Which of 12 crystals of space group Cm that contain selenium has a band gap of 0.325 eV, to within 0.030 eV, is determined by calculating one candidate after another with PBE in VASP. The formation energy of each candidate, known from earlier calculations, is listed in the following table.

| candidate | formation energy (eV/atom) |
|---|---|
| SbAs3Te5Se | -0.038 |
| MnZnCd2Se4 | -0.576 |
| Pb3TeSeS | -0.474 |
| Zn3CdTe2SeS | -0.544 |
| Al4Se2SI | -0.342 |
| CuAgGeSe3 | -0.219 |
| Hg2Pb2Te3Se | -0.263 |
| Ge2BiSbTe2Se3 | -0.179 |
| Zn2Cd3HgSe6 | -0.559 |
| Zn5Te2Se2S | -0.601 |
| Mg3ZnCd2Hg2Se8 | -0.753 |
| Cd3Se2S | -0.621 |

Candidates were chosen with reference to earlier results for crystals of space group Cm that contain selenium, which show that a higher formation energy mostly goes with a smaller band gap. Starting with Al4Se2SI, a value of 0.000 eV is obtained. This result is too low, so a crystal with a lower formation energy is taken next: Zn2Cd3HgSe6, with a formation energy of -0.559 eV/atom. It gives 0.278 eV. Assuming a linear relation between the last two points, the target corresponds to a formation energy of roughly -0.596 eV/atom. Among the candidates left, Zn5Te2Se2S is closest at -0.601 eV/atom, and it yields 0.895 eV. Since the value is too high, the search moves to a higher formation energy. For MnZnCd2Se4, with -0.576 eV/atom, 0.336 eV is obtained. As this value lies within the tolerance of the target, the search among the crystals was concluded with this candidate.